**Finding the thickness of a film with (110) faces at which HgTe (zinc blende) reaches a target electron affinity**

For HgTe (zinc blende), an electron affinity of 4.015 eV is wanted, within 0.020 eV. The thickness of a film with (110) faces that gives it is found from PBEsol calculations in PySCF 2.15.1. A separate method, r2SCAN, was used earlier to relax the structures. The runs are limited to 6.9, 9.2, 11.5 and 13.8 Å.

First, 11.5 Å is tried. It gives 4.236 eV. The value is too high. Which way to go cannot be told from one run. A second run at 13.8 Å gives 4.340 eV.

That step led away from the target. The next run is made at 9.2 Å, giving 4.016 eV. The target of 4.015 eV is therefore reached within the tolerance. The search stops here.

For reference, the runs are tabulated below in the sequence in which they were performed.

```
thickness (Å),electron affinity (eV)
11.5,4.236
13.8,4.340
9.2,4.016
```